Setting the lattice parameter a of GeTe (R3m) through the pressure

The aim is to find the pressure at which GeTe (R3m) has a lattice parameter a of 4.121 Å, to within 0.004 Å. Calculations use r2SCAN in GPAW. The choice of setting is limited to 0, 1, 2, 3 and 4 GPa.

At 4 GPa, the first run gives 4.103 Å. So far the value is too low. We know that pressure usually shortens the lattice parameters. The search therefore moves to 3 GPa and obtains 4.121 Å. That is close enough to 4.121 Å. No further runs are needed.